At what biaxial strain in the (100) plane does the density of TiWO4 (Cmmm) reach 7.77 g/cm³, within 0.01 g/cm³? Calculations with PET-OMAD-S in UPET answer this. Calculations can be run at -1.5, -1, -0.5 and 0 % and at no other settings.

The first run, at −1 %, gives 7.75 g/cm³. The value so far is too low. It is known that stretching a crystal usually lowers its density. The next setting is therefore −1.5 %. It gives 7.81 g/cm³. The search ends without a match. The target of 7.77 g/cm³ falls between the results for the neighbouring settings −1.5 % and −1 %. Neither result is within the tolerance. The best is −1 %, with 7.75 g/cm³. A straight line between them would reach the target at about −1.17 %.